### Which of the crystals of space group P-6 reaches the target elastic constant C11

Among 13 crystals of space group P-6, we look for an elastic constant C11 of 162.8 GPa, within 10.0 GPa, and run PET-OMat-S in UPET on one candidate at a time. The table below lists the volume per atom of every candidate from earlier calculations.

```json
[
  {"candidate": "TiMoN2", "volume per atom (Å³)": 10.6},
  {"candidate": "Nb3Co3Si2Ge", "volume per atom (Å³)": 13.8},
  {"candidate": "Hf3Si3N8", "volume per atom (Å³)": 13.7},
  {"candidate": "Ta3V2CrC6", "volume per atom (Å³)": 10.9},
  {"candidate": "Ta2VP3", "volume per atom (Å³)": 17.1},
  {"candidate": "Mg3Hg3As2P", "volume per atom (Å³)": 21.8},
  {"candidate": "Ca3Ag3BiP2", "volume per atom (Å³)": 22.5},
  {"candidate": "Ni3Pd3Si2Ge", "volume per atom (Å³)": 13.1},
  {"candidate": "Ca3Ag3AsP2", "volume per atom (Å³)": 20.7},
  {"candidate": "Ta2NbP3", "volume per atom (Å³)": 18.0},
  {"candidate": "TiPt6Si2", "volume per atom (Å³)": 15.2},
  {"candidate": "Ca3Ag3SbP2", "volume per atom (Å³)": 22.0},
  {"candidate": "TaNbP2", "volume per atom (Å³)": 18.2}
]
```

Earlier work on crystals of space group P-6 shows the elastic constant C11 mostly falling as the volume per atom rises, so candidates with a larger volume per atom are expected to have a lower elastic constant C11.

1. The search starts with TiMoN2 and yields 436.3 GPa.
2. Too high. The next candidate, Ca3Ag3AsP2, has a larger volume per atom (20.7 Å³) and yields 113.7 GPa.
3. A linear estimate from the last two results suggests a volume per atom of about 19.2 Å³. Among those left, TaNbP2 is nearest, at 18.2 Å³. Its result is 162.6 GPa.

With this result the search finds its crystal and stops after three runs.